At which thickness of a film with (11-20) faces does the mean nearest-neighbour distance of GaAlN2 (P3m1) come to 1.8598 Å, within 0.0010 Å? To answer this, PET-OMAD-S calculations are run in UPET 0.3.1 at several settings. Calculations are possible at 4.8, 6.3, 7.9 and 9.5 Å. Settings in between these values are not covered.

The starting point is 9.5 Å, and the result there is 1.8645 Å.

Because the first run was made at an extreme setting and came out too high, every remaining choice lies on one side of it. The workflow therefore moves to 7.9 Å, and this run returns 1.8602 Å. This result is within the tolerance, so the search ends here.